**Finding the shear strain between [001] and [110] that gives VRu (CsCl type) a wanted mean nearest-neighbour distance**

The aim is to find the shear strain between [001] and [110] at which VRu (CsCl type) has a mean nearest-neighbour distance of 2.550 Å, to within 0.004 Å. Runs are made with r2SCAN in the unnamed plane-wave code. The available settings are 0, +1.8, +3.6 and +5.4 %. Runs at other values are not possible.

A first calculation at 0 % gives 2.586 Å. Next run: +1.8 %, which gives 2.564 Å. It was chosen because the first run used a setting at one end of the range and gave too high a value, so all remaining candidates lie on one side. Drawing a straight line through the last two points puts the target near +2.9 %. We run at +3.6 %, the closest setting, and get 2.542 Å. The best that the available settings offer is +3.6 %, with 2.542 Å, and that is still outside the tolerance. The target 2.550 Å lies between the results for the neighbouring settings +1.8 % and +3.6 %. A straight line through those two results crosses the target at about +2.9 %.

The runs made so far are gathered in the following table, in order.

<table>
<tr><th>strain (%)</th><th>mean nearest-neighbour distance (Å)</th></tr>
<tr><td>0</td><td>2.586</td></tr>
<tr><td>1.8</td><td>2.564</td></tr>
<tr><td>3.6</td><td>2.542</td></tr>
</table>